The aim is to find the share of Pt replaced by Pd that gives CrPt3 (Cu3Au type) a mean nearest-neighbour distance of 2.731 Å, within 0.001 Å. This is worked out with a series of calculations using PBEsol in the unnamed code. The possible settings are 0, 33.3, 50, 83.3 and 100 %. Runs at other values are not an option.

At 100 %, the first calculation comes out at 2.712 Å. The opening run sat at one end of the range of settings, and its value was too low. With only one direction left to explore, we move to 83.3 %, which produces 2.713 Å. The value is heading toward the target but falls short, so we push on to 50 %, which gives 2.718 Å. That step went the right way but not far enough, so the next run is at 33.3 %, further on. It gives 2.722 Å. The result moved toward the target without reaching it. A run further on, at 0 %, gives 2.731 Å. This meets the target of 2.731 Å within the tolerance, so no further runs are needed. In all, the search took five runs.